The question here is at which biaxial strain in the (0001) plane the mean nearest-neighbour distance of InBSbP (R3m) reaches 2.177 Å, to within 0.002 Å. We answer it with PBEsol calculations in ABINIT 10.8.3. We can run calculations at -1.5, 0, +1.5 and +3 % and at no other settings.

Starting at 0 %, the result is 2.189 Å.

The current value is too high. It is known that stretching a crystal usually moves its atoms apart, so -1.5 % is the sensible next step. The run at -1.5 % gives 2.177 Å.

That is close enough to the target of 2.177 Å, and the search stops after two runs.